**Which biaxial strain in the (001) plane gives Ga3AlAs4 (P-43m) the wanted volume per atom**

The volume per atom of Ga3AlAs4 (P-43m) was to be brought to 22.514 Å³, within 0.040 Å³, by choosing the biaxial strain in the (001) plane. Each run used PET-OMAD-S in UPET. Runs were possible only at -1.2, 0, +1.2 and +2.4 %.

Run 1 was made at 0 % and gave 22.785 Å³. The value so far was too high. Since stretching a crystal usually gives it more volume, the next run used -1.2 %, which gave 22.503 Å³. The tolerance was met at this point, and the search for 22.514 Å³ was complete. Between the runs, 22.514 Å³ itself corresponded to about -1.15 %, by interpolation.